The question is at which biaxial strain in the (110) plane the band gap of SiC (zinc blende) reaches 2.031 eV, within 0.020 eV. Calculations with HSE06@PBE in GPAW answer it. The structures used here come from an earlier relaxation with PBEsol. Runs are available only at 0, +1.5, +3 and +4.5 %.

Run one is at 0 % and gives 2.274 eV. The starting setting was the most extreme one available. Its value exceeded the target. Settings on the far side do not exist, so the search moved the other way. With +1.5 %, the value is 2.149 eV.

A linear estimate from the last two runs puts the target near +2.9 %. The closest setting is +3 %, which gives 2.044 eV. The search finished after three runs. The last result is within the tolerance.